The aim is to find which of 10 crystals of three elements has a minimum direct gap of 5.43 eV to within 0.20 eV. Candidates are taken one at a time and calculated with HSE06 in VASP 6.6.1. We start from results that are already available. Earlier calculations give the following values of volume per atom for the candidates.

| candidate | structure | volume per atom (Å³) |
|---|---|---|
| LuGaO3 | cubic perovskite | 10.8 |
| Cs2Sn2O3 | R-3m | 26.6 |
| AlAuTe2 | I-42d | 30.0 |
| Ta3NbO10 | Cm | 13.7 |
| MgZnTe2 | Pmc2_1 | 31.4 |
| Li6I3N | P-3m1 | 19.7 |
| Ta2ZnO6 | P4_2/mnm | 11.5 |
| MgSiO3 | R-3 | 8.7 |
| ScRhTe | half-Heusler | 20.4 |
| AlAgO2 | P3m1 | 10.7 |

In crystals of three elements, as earlier results show, the minimum direct gap mostly decreases as the volume per atom becomes larger. This served as our guide in the search.

We start with Li6I3N, which gives 3.15 eV. The result is below the target. We therefore pick LuGaO3, whose volume per atom is smaller at 10.8 Å³, and obtain 5.42 eV. This crystal is the one the search was after. Finding it took two runs in total.